Calculations with GPAW at the PBEsol level were carried out candidate by candidate to find which of 11 crystals of space group P2/m that contain nitrogen has a formation energy of -1.3206 eV/atom within 0.0300 eV/atom.

From earlier calculations, the mean nearest-neighbour distance is available for all candidates. These values are listed below.

```
candidate  mean nearest-neighbour distance (Å)
HfNb7N8                                   2.16
TiNb2MoN4                                 2.17
ZrHf2N2                                   2.26
YSc2InN4                                  2.27
SrZn2N2                                   2.08
NbMo3N4                                   2.16
Hf2TiN2                                   2.17
Y2ScAlN4                                  2.25
YScAlInN4                                 2.20
ZrHf2TiN4                                 2.22
HfTa2NbN4                                 2.19
```

Since earlier results for crystals of space group P2/m that contain nitrogen show that a larger mean nearest-neighbour distance mostly goes with a lower formation energy, the candidates are chosen with this in mind. Calculated first, SrZn2N2 has a formation energy of -0.1326 eV/atom. As the result is too high, ZrHf2TiN4 was taken next because of its larger mean nearest-neighbour distance, 2.22 Å, and it gives -1.8858 eV/atom. Since the result falls short of the target, we moved to a smaller mean nearest-neighbour distance and calculated HfNb7N8 (2.16 Å), obtaining -1.2956 eV/atom. Since this lies within the tolerance, this crystal is the one that was looked for, and three runs were needed in all.